# Screening aluminium-doped crystals by substitution energy

Using r2SCAN in VASP, we searched among 10 aluminium-doped crystals for one whose substitution energy is -1.90 eV, allowing a deviation of 0.06 eV, and calculated the candidates one by one.

Earlier calculations have already given the change in volume per atom for every candidate, and these values are collected in the following table.

```
candidate,crystal structure,defect,change in volume (%)
ZrPdSn,half-Heusler,"Al-doped, cell of 24 atoms",-0.7
SiC,P6_3mc,"Al-doped, cell of 32 atoms",1.0
Si7Ge6C,R3,"Al-doped, cell of 28 atoms",0.7
PdIrGe,P4/nmm,"Al-doped, cell of 24 atoms",0.0
Ru4SiGe3,R3,"Al-doped, cell of 32 atoms",0.2
MgZn2CdS4,P3m1,"Al-doped, cell of 32 atoms",-0.5
SiGe3,P3m1,"Al-doped, cell of 36 atoms",0.4
CdSiTeC,R3m,"Al-doped, cell of 28 atoms",-2.4
AgSn2,fluorite,"Al-doped, cell of 24 atoms",-1.6
Cs4Au7Sn2,R-3m,"Al-doped, cell of 26 atoms",-1.8
```

Within aluminium-doped crystals, earlier results show the change in volume per atom and the substitution energy rising together for the most part, with a larger change in volume per atom mostly meaning a higher substitution energy, and this informed the order of the search. We began with Al-doped PdIrGe and obtained a substitution energy of -0.58 eV. Since the value lay above the target, the next candidate was Al-doped AgSn2, which has a smaller change in volume per atom of -1.6 %, and its calculation returned 0.11 eV. With Al-doped AgSn2, the result moved away from the target instead of toward it, a reminder that the change in volume per atom does not decide everything. The search continued. Since the value lay above the target, the next candidate was Al-doped CdSiTeC, which has a smaller change in volume per atom of -2.4 %, and its calculation returned -1.90 eV. This is the crystal that was sought, so the search ended here after three runs.